# Selecting one of the crystals of space group C2/m by mean nearest-neighbour distance

This section searches 8 crystals of space group C2/m for one with a mean nearest-neighbour distance of 2.188 Å within 0.040 Å. Each candidate's mean nearest-neighbour distance is calculated in turn with PBEsol, using VASP 6.6.1.

The search is guided by the mean atomic mass, which is already known for all candidates:

\begin{tabular}{lr}
\hline
candidate & mean atomic mass (u) \\
\hline
Hf4Ta3C7 & 95.8 \\
SnPb4Se4S & 129.5 \\
NiPt2Te3 & 138.6 \\
Li2FeO3 & 19.6 \\
AlGaInN3 & 42.3 \\
Zn2CdGeSn2O8 & 48.7 \\
Rb2TeO3 & 57.8 \\
GeSnBi2Sb2Te8 & 133.8 \\
\hline
\end{tabular}

Earlier results for crystals of space group C2/m show that those with a higher mean atomic mass mostly have a larger mean nearest-neighbour distance, and this guides the choice of candidates. Li2FeO3 is taken first, and its mean nearest-neighbour distance is 1.922 Å. The value falls short of the target, so the next candidate should have a higher mean atomic mass. Zn2CdGeSn2O8, at 48.7 u, gives 2.060 Å. This is too low, so a crystal with a higher mean atomic mass comes next: Hf4Ta3C7, whose mean atomic mass is 95.8 u. It gives 2.245 Å. This is too high, so a crystal with a lower mean atomic mass comes next: Rb2TeO3, whose mean atomic mass is 57.8 u. It gives 2.208 Å. With this the search is complete after four runs: this is the crystal required.